Calculations with HSE06 in VASP are used to establish the share of Hg replaced by Mg that gives HgTe (zinc blende) a volume per atom of 34.1 Å³, to within 0.1 Å³. Only the settings 0, 25, 50, 75 and 100 % can be used for runs.

The search is begun at 100 %, where 33.7 Å³ is found. The first run was made at an extreme of the available settings, and the value obtained was too low. Only the settings on one side therefore remain, and 50 % is taken next. It gives 34.5 Å³.

A linear estimate from the last two results places the target near 75 %. The closest setting available is 75 %, which yields 34.1 Å³. The result agrees with the target, 34.1 Å³, to within the tolerance. The search is therefore stopped.